The task is to find which of 11 crystals that contain nitrogen has a minimum direct gap of 2.4 eV, within 0.1 eV. The minimum direct gap is calculated for one candidate at a time, with mBJ in VASP 6.6.1. Before these calculations, the structures had been relaxed with PBEsol.

Known values of the mean atomic mass for the candidates are these.

<table>
<tr><th>candidate</th><th>structure</th><th>mean atomic mass (u)</th></tr>
<tr><td>Al3GaIn2N6</td><td>Cm</td><td>38.7</td></tr>
<tr><td>Ge5SnN8</td><td>R-3m</td><td>42.4</td></tr>
<tr><td>InBN2</td><td>P3m1</td><td>38.4</td></tr>
<tr><td>MgSnN2</td><td>P3m1</td><td>42.8</td></tr>
<tr><td>InN</td><td>wurtzite</td><td>64.4</td></tr>
<tr><td>Sc2InN3</td><td>P3m1</td><td>41.1</td></tr>
<tr><td>Si2Ge3SnN8</td><td>C2</td><td>36.1</td></tr>
<tr><td>Mg2SiGeN4</td><td>Pc</td><td>25.7</td></tr>
<tr><td>GaAlN2</td><td>R-3m</td><td>31.2</td></tr>
<tr><td>ScInN2</td><td>I4_1/amd</td><td>46.9</td></tr>
<tr><td>Ge2SnN4</td><td>R3m</td><td>45.7</td></tr>
</table>

Among crystals that contain nitrogen, a higher mean atomic mass mostly goes with a smaller minimum direct gap. Earlier results show this. The choice of candidate follows from it. The search starts with MgSnN2. The result is 0.7 eV. That is too low. The next candidate has a lower mean atomic mass. It is GaAlN2, with a mean atomic mass of 31.2 u. It gives 4.2 eV. The last two results define a straight line. It reaches the target at a mean atomic mass of roughly 37.2 u. Si2Ge3SnN8, at 36.1 u, is the nearest remaining crystal. It yields 3.3 eV. The last two results suggest, on a straight line, a mean atomic mass of about 41.0 u. The nearest candidate still open is Sc2InN3 (41.1 u). Its result is 2.8 eV. Too high. The next pick is Ge5SnN8, whose mean atomic mass is higher, at 42.4 u. The result is 2.5 eV. It matches the target of 2.4 eV. The search stops after five runs.